The question is at which pressure the mean nearest-neighbour distance of Hf2Ta3C5 (R-3m) reaches 2.2452 Å. A tolerance of 0.0006 Å is allowed. Calculations with PET-MAD-S 1.6 in UPET answer it. We can run the calculation at 0, 1.5, 3 and 4.5 GPa, and at no other setting.

A run at 0 GPa comes first. It returns 2.2540 Å.

The value so far is too high. We know that pressure usually brings the atoms closer together. The next setting is therefore 3 GPa. It gives 2.2453 Å. This matches the target of 2.2452 Å within the tolerance. The search ends after two runs.